# Search among crystals that contain aluminium for a given band gap

With AM05 in Quantum ESPRESSO, 11 crystals that contain aluminium are calculated one at a time until a band gap within 0.100 eV of 0.671 eV is found. Before these calculations, all structures were relaxed with PBE.

Known mean atomic mass of the candidates:

| candidate | mean atomic mass (u) |
|---|---|
| Al2GaAs2P (Cm) | 51 |
| Al2GaInO6 (Cm) | 33 |
| Al4AsN3 (P-43m) | 28 |
| ScAlO3 (Cm) | 24 |
| V3Al3Bi2Sb (C2) | 86 |
| AlGaIn2Sb4 (R3m) | 102 |
| AlGa3As3P (Amm2) | 61 |
| Sc2AlN3 (Immm) | 26 |
| AlGa4Sb5 (I-4m2) | 91 |
| Al3In (P6_3/mmc) | 49 |
| AlGaIn8As4P6 (P1) | 75 |

Within crystals that contain aluminium, the mean atomic mass and the band gap have so far tended to move in opposite directions, those with a higher mean atomic mass mostly having a smaller band gap. This informs the selection.

The calculation of ScAlO3, as first candidate, yields 3.855 eV.

This is too high, so a crystal with a higher mean atomic mass is taken next: AlGa4Sb5, with 91 u. It gives 0.000 eV.

The last two results, taken on a straight line, point to a mean atomic mass of about 79 u. The next candidate is therefore AlGaIn8As4P6 (75 u), giving 0.199 eV.

Estimate (straight line through the last two results): mean atomic mass about 37 u. Nearest remaining: Al2GaInO6 (33 u). Result: 2.476 eV.

A straight line through the last two results puts the target at a mean atomic mass of about 66 u. Of the remaining candidates, AlGa3As3P (61 u) comes nearest, and it gives 0.630 eV.

The crystal sought has thus been found, and the search is complete.